I searched 11 crystals of space group P4/mmm for a longitudinal speed of sound of 4.84 km/s, allowing 0.20 km/s either way, calculating one candidate at a time with SevenNet-0 in SevenNet 0.13.0.

Here are the candidates with their volume per atom, as found in earlier calculations:

```
candidate   volume per atom (Å³)
SnPb3Te3Se                 33.54
PdPt                       15.56
Ni2W3                      13.99
MnCoNi6                    11.03
NiPt2W                     14.53
MgZrAl2O6                   9.80
NaLaTi2O6                  11.97
Al2CuIr                    13.73
SrZrAl2O6                  10.38
NaInS                      28.27
CaZrAl2O6                  10.06
```

The choice of candidates follows earlier results for crystals of space group P4/mmm: there, those whose volume per atom is larger mostly have a longitudinal speed of sound that is lower. The first candidate was NaLaTi2O6. Its longitudinal speed of sound came out as 7.61 km/s. That is too high, so I moved to a crystal with a larger volume per atom: PdPt, at 15.56 Å³. It gave 3.91 km/s. A linear estimate from the last two results points to a volume per atom of about 14.66 Å³. Among those left, NiPt2W with 14.53 Å³ comes closest, and its result was 4.47 km/s. Too low. I picked Al2CuIr next, with a smaller volume per atom of 13.73 Å³, and obtained 4.75 km/s. The value is close enough to 4.84 km/s, so this crystal is the one I wanted, found after four runs.